Searching crystals of space group Immm that contain nitrogen for a target lattice parameter a

This section searches 10 crystals of space group Immm that contain nitrogen for a lattice parameter a of 3.191 Å within 0.010 Å. Each candidate is calculated in turn with SevenNet-0+D3(BJ) in SevenNet 0.13.0. We start from the known mean atomic mass of the candidates, listed below.

| candidate | mean atomic mass (u) |
|---|---|
| Sc6GaN7 | 31.25 |
| Y2InN3 | 55.78 |
| YSc6N7 | 32.62 |
| Sc6InN7 | 34.47 |
| Al2InN3 | 35.13 |
| Sc2GaN3 | 33.61 |
| Sc4InN5 | 36.47 |
| Lu2InN3 | 84.46 |
| Sc2InN3 | 41.13 |
| Sc6AlN7 | 28.20 |

Earlier results establish a rule that holds for crystals of space group Immm that contain nitrogen: the mean atomic mass and the lattice parameter a mostly rise together. This rule steers the search. For the first candidate, Al2InN3, the calculation yields 2.942 Å. The value falls short of the target, so we move to Y2InN3, whose mean atomic mass of 55.78 u is higher. It gives 3.434 Å. A linear estimate from the last two results places the target near a mean atomic mass of 45.58 u. The nearest remaining candidate is Sc2InN3 (41.13 u), which yields 3.208 Å. Drawing a straight line through the two latest results, we expect the target at a mean atomic mass of about 40.03 u. We take Sc4InN5, at 36.47 u the closest left, and obtain 3.195 Å. The result matches the target within the tolerance, which identifies this crystal as the one sought.